Mean nearest-neighbour distance of ScB2 (P6/mmm) as a function of pressure

Target: a mean nearest-neighbour distance of 2.0335 Å for ScB2 (P6/mmm), within 0.0020 Å. Variable: pressure. Method: PBE in VASP. The calculations can be done at 0, 3, 6 and 12 GPa and at no other setting.

The search begins at 0 GPa, with a result of 2.0540 Å. Because pressure usually brings the atoms closer together and the current value is too high, the next setting to try is 6 GPa. This yields 2.0345 Å. The tolerance is met. The search stops here.